## Tuning the band gap of Al8AsP7 (R3m) by biaxial strain in the (0001) plane

The question is at which biaxial strain in the (0001) plane the band gap of Al8AsP7 (R3m) reaches 1.345 eV, within 0.010 eV. Calculations with PBE in VASP answer it. Runs are available only at -1.5, -0.75, 0, +0.75 and +1.5 %.

The first setting is 0 %. It gives 1.280 eV. This lies below the target. A single run cannot show the trend, so the next run is at +1.5 %. The result is 1.405 eV. From a straight line through the last two runs, the target lies at about +0.78 %. At +0.75 %, the nearest setting, the result is 1.349 eV. No further runs are needed. The tolerance is met.